## Tuning the density of TiAlCo2 (P4/mmm) by strain along [001] under uniaxial stress

At what strain along [001] under uniaxial stress would the density of TiAlCo2 (P4/mmm) reach 6.93 g/cm³, within 0.01 g/cm³? Calculations with LDA in VASP were used to find out. Only a fixed set of settings was available for the simulations: -4.5, -3, -1.5 and 0 %.

The initial run was made at 0 % and gave 6.90 g/cm³. With the current value too low, the search drew on a basic fact: stretching a crystal usually lowers its density. Following it, the next run was made at -3 % and gave 6.96 g/cm³. A straight line through the last two runs reached the target at about -1.5 %. The nearest available setting was -1.5 %, which gave 6.93 g/cm³. That settled it. The result lay within the tolerance, and three runs had been enough.